To find an elastic constant C33 of 271.1 GPa, within 10.0 GPa, among 14 crystals that contain magnesium, I ran LDA calculations in CP2K 2026.2 for one candidate after another.

Listed here is the volume per atom of each candidate, as obtained in earlier calculations.

| candidate | volume per atom (Å³) |
|---|---|
| Ca3MgO4 (P4/mmm) | 12.4 |
| MgTiO3 (R-3) | 10.0 |
| MgO (wurtzite) | 11.7 |
| KYMgN2 (P-4m2) | 20.6 |
| Mg2Bi (P6/mmm) | 25.5 |
| Mg2ZnCdO4 (P3m1) | 12.7 |
| MgSiN2 (P3m1) | 10.7 |
| MgZnSe2 (P3m1) | 23.8 |
| MgGeO3 (R-3) | 9.5 |
| Mg3SeS2 (I-4m2) | 23.5 |
| Mg2TiSiO6 (R3) | 9.3 |
| MgGeN2 (R3m) | 11.7 |
| MgB2 (P6/mmm) | 9.4 |
| MgHgS2 (R3m) | 23.6 |

Among crystals that contain magnesium, a larger volume per atom has generally gone together with a lower elastic constant C33 in earlier results. The selection here is guided accordingly.

The calculation for MgZnSe2, the first candidate, gives 104.4 GPa. Since the result is below the target, I chose a crystal with a smaller volume per atom, namely Mg2ZnCdO4 (12.7 Å³), which gave 193.6 GPa. That is too low, so the next candidate should have a smaller volume per atom: Mg2TiSiO6, at 9.3 Å³. It gave 302.0 GPa. Draw a straight line through the last two points. It reaches the target at a volume per atom of roughly 10.3 Å³. MgTiO3, at 10.0 Å³, is the closest match left. It gives 280.5 GPa. This crystal is accordingly the one that was being looked for, and no further candidates need to be examined.